For Ta2Nb4AsP5 (Imm2), which biaxial strain in the (001) plane gives an in-plane stress of -2.56 GPa, within 0.50 GPa? We answer this with calculations in UPET 0.3.1, using PET-OMAD-S. Calculations can be run only at the following settings: -1.5, -0.75, +0.75 and +1.5 %.

A first calculation at -1.5 % yields -4.90 GPa.

The value so far is too low. Since more stretching needs more tensile stress, the next setting to try is -0.75 %, which gives -2.40 GPa.

The value lies inside the tolerance, so the search finishes with two runs.